Here we're looking for the pressure that gives Ba2ZrTiO6 (Fm-3m) a volume per atom of 13.7 Å³, within 0.1 Å³. The calculations are done with PBE in VASP. We can only run it at 0, 5, 10, 15 and 20 GPa, so those are the settings to pick from.

Our first run is at 15 GPa, and it comes out at 13.0 Å³. The value so far is too low, and we know that pressure lowers the volume per atom. That points us to 5 GPa, which gives 13.7 Å³. That lands inside the tolerance around the target of 13.7 Å³, so we stop.